It was to be found which of 13 crystals of space group Pm that contain nitrogen reaches a mean nearest-neighbour distance of 2.2028 Å, within 0.0200 Å. For this, the candidates were calculated one at a time with r2SCAN, using the unnamed code. For each candidate, the mean atomic mass, which was known beforehand, is given in the following table.

```
candidate   mean atomic mass (u)
Nb2CN                       53.0
HfW2MoN4                    87.3
Al2GaB5N8                   18.1
Ta5Nb3C2N2                 103.0
Ga7BN8                      38.2
Y2ScIn3N6                   54.3
Y2ScGaN4                    43.6
TaNb3P2N2                   68.7
Cu2SeC2SN2                  36.3
TaNb3P3N                    70.8
Ta3Al3N8                    52.6
TiSi2Ge3N8                  31.0
YScAlGaN4                   35.8
```

For crystals of space group Pm that contain nitrogen, a higher mean atomic mass has been found in earlier results to go mostly with a larger mean nearest-neighbour distance. The choice was guided by this.

A value of 1.7817 Å was obtained for TiSi2Ge3N8, the first candidate. Too low a result was obtained, and the next candidate, TaNb3P2N2, was picked for its higher mean atomic mass of 68.7 u. Its result is 2.1993 Å. The tolerance is met, so this is the crystal that was being looked for.